The question addressed is which of 9 films that contain indium reaches a surface energy of 0.453 J/m², within 0.050 J/m². The surface energy is obtained candidate by candidate from PBE calculations in Quantum ESPRESSO.

Earlier calculations provide the mean nearest-neighbour distance for every candidate, as given in the following table.

| candidate | crystal structure | film | mean nearest-neighbour distance (Å) |
|---|---|---|---|
| AlGaIn2N4(010) | Cm | 5.0 Å | 1.942 |
| InCuO2(10-10) | R-3m | 6.8 Å | 1.890 |
| ZrInCN(110) | P4/mmm | 4.6 Å | 2.164 |
| Ba2InBi(110) | Amm2 | 7.2 Å | 3.356 |
| ScInN2(010) | C2/m | 6.5 Å | 2.130 |
| AlInSbAs(11-20) | R3m | 6.6 Å | 2.570 |
| AlInO3(010) | Cc | 12.3 Å | 1.818 |
| InN(110) | zinc blende | 5.4 Å | 2.106 |
| In2BiSb(11-20) | R3m | 7.2 Å | 2.898 |

The choice of candidates is guided by earlier results for films that contain indium, in which a larger mean nearest-neighbour distance mostly accompanies a lower surface energy.

The first calculation, for AlInO3(010), gives 1.149 J/m².

As the result exceeds the target, the next candidate should have a larger mean nearest-neighbour distance. AlInSbAs(11-20), at 2.570 Å, is chosen and yields 0.521 J/m².

This is too high, so a crystal with a larger mean nearest-neighbour distance is taken next. The choice is In2BiSb(11-20), with a mean nearest-neighbour distance of 2.898 Å, and it gives 0.314 J/m².

The screening stops here without a result. Taken together, the computed values and the selection rule indicate a mean nearest-neighbour distance between 2.570 Å and 2.898 Å for the wanted crystal, and none of the candidates still untried lies in that range. The value closest to the target of 0.453 J/m² was 0.521 J/m², obtained for AlInSbAs(11-20).